The formation energy across crystals that contain tungsten and the search for a chosen value

The aim is to identify, among 15 crystals that contain tungsten, one with a formation energy of -0.35 eV/atom within 0.04 eV/atom, and to this end the candidates are calculated one at a time with r2SCAN in VASP.

The search can draw on the mean atomic mass, known for every candidate and set out in the table below.

```
candidate         mean atomic mass (u)
Ta4WMoC2N4 (Cm)                   90.3
Nb4W3Mo (Pm)                     127.4
TcW3 (Pm-3n)                     162.1
NbW2Mo (Pm)                      139.1
WMoN2 (R-3m)                      77.0
TiWN (Cm)                         81.9
W2SiGeTe8 (Pmmm)                 124.1
TaW2MoN4 (P-3m1)                  87.6
CrW3O12 (I4mm)                    49.7
Nb2W2As3P5 (Cm)                   77.8
Ta2W4C5N (Cm)                     97.6
ZrWN (P4/nmm)                     96.4
Ti4W3MoSi8 (Pm)                   66.5
NiPtW2 (Pmm2)                    155.4
PtRu2W (Amm2)                    145.3
```

The choice of candidates is guided by earlier results for crystals that contain tungsten, in which the formation energy is mostly higher where the mean atomic mass is higher.

The search opens with NbW2Mo, for which the formation energy comes to -0.06 eV/atom. The result lies above the target, so the next candidate should have a lower mean atomic mass. This is W2SiGeTe8, whose mean atomic mass is 124.1 u, and it yields 0.30 eV/atom. Contrary to what the rule of thumb suggests, the value for W2SiGeTe8 lies further from the target, and the mean atomic mass clearly does not account for everything. The search proceeds nonetheless. Because the value exceeds the target, TiWN is tried next, since its mean atomic mass of 81.9 u is lower. It returns -0.95 eV/atom. From a straight line through the last two results, the target should correspond to a mean atomic mass of roughly 102.2 u, and the nearest remaining candidate, Ta2W4C5N with 97.6 u, gives -0.34 eV/atom. With this result, the crystal in question is identified as the one that was sought, after four runs in total.